A target effective electron mass among crystals that contain aluminium

The task is to find which of 14 crystals that contain aluminium has an effective electron mass of 0.32 mₑ, within 0.02 mₑ. The effective electron mass is calculated for one candidate at a time with LDA in SIESTA. Before these calculations, all structures had been relaxed with PBE.

Earlier calculations give the band gap of each candidate, listed below.

```
candidate     structure  band gap (eV)
ScAlGaN3           P3m1           2.62
ScAlInN3           Imm2           1.71
AlGaIn2N4            Pm           0.66
Al2GaAs2P          Imm2           1.41
Al4GaInN6            R3           2.62
ZnAl4CdO8         F-43m           3.10
Al3PN2           Cmc2_1           2.44
Rb2Al2Bi2O7       P-3m1           3.03
ScAlGa2In4N8         C2           1.21
AlGaInP3           P3m1           0.92
Al4SiO8            C2/m           4.38
ScAlN2             R-3m           0.41
Sc2AlInN4            Cm           1.19
AlGaSbP             R3m           0.30
```

The choice of candidate follows a trend from earlier results for crystals that contain aluminium: where the band gap is larger, the effective electron mass is mostly larger as well.

The first run, for ScAlGaN3, yields an effective electron mass of 0.29 mₑ. With the value too low, ZnAl4CdO8 follows, with a larger band gap of 3.10 eV. It yields 0.31 mₑ. The value meets the target 0.32 mₑ within the tolerance, so this crystal is the result of the search.